### Which of the crystals that contain zirconium comes closest to the wanted effective electron mass

The goal is a crystal with an effective electron mass of 0.534 mₑ, within 0.060 mₑ, from among 10 crystals that contain zirconium. Each candidate is computed separately using mBJ in VASP. Prior to the calculations, each structure was relaxed using PBEsol. The minimum direct gap of each candidate is known from earlier calculations and is listed below.

| candidate | minimum direct gap (eV) |
|---|---|
| Zr2HfSiO8 (P-4m2) | 3.244 |
| BaSrZr2O6 (Amm2) | 4.624 |
| ZrHfGe2O8 (I-4) | 5.641 |
| Zr2TiSiO8 (I-4m2) | 4.546 |
| KZr2BiO6 (P4/mmm) | 3.834 |
| ZrHf3Se8 (P-42m) | 1.096 |
| ZrSiC2 (R3m) | 1.525 |
| ZrSiGeN4 (Cm) | 1.214 |
| ZrSnO4 (C2) | 4.597 |
| ZrHf2O6 (C222) | 6.429 |

In earlier results for crystals that contain zirconium, the minimum direct gap and the effective electron mass mostly rise together: a larger minimum direct gap comes with a larger effective electron mass. The search uses this. The first candidate is Zr2TiSiO8. Its effective electron mass comes out as 1.856 mₑ. The value lies above the target. Next comes ZrHf3Se8, which has a smaller minimum direct gap, namely 1.096 eV, and gives 0.323 mₑ. By a linear estimate from the last two results, the target corresponds to a minimum direct gap near 1.571 eV. ZrSiC2, with 1.525 eV, is the closest remaining candidate and gives 0.533 mₑ. The result matches the target of 0.534 mₑ within the tolerance. This crystal is the one looked for.